The question here is at which pressure the mean nearest-neighbour distance of HfNbN2 (Imma) reaches 2.2029 Å, within 0.0010 Å, and we answer it with PBEsol calculations in VASP. What we have to work with is a fixed set of settings, namely 0, 2.5, 5 and 10 GPa.

First we try 10 GPa. That gives 2.1877 Å.
What we have so far is too low. Physics helps here: pressure usually brings the atoms closer together. Following that, the next setting is 5 GPa, and it gives 2.1978 Å.
A straight line through the last two runs reaches the target at about 2.5 GPa. The nearest setting we can use is 2.5 GPa, and it gives 2.2030 Å.
That is within the tolerance of the target, so the search stops here.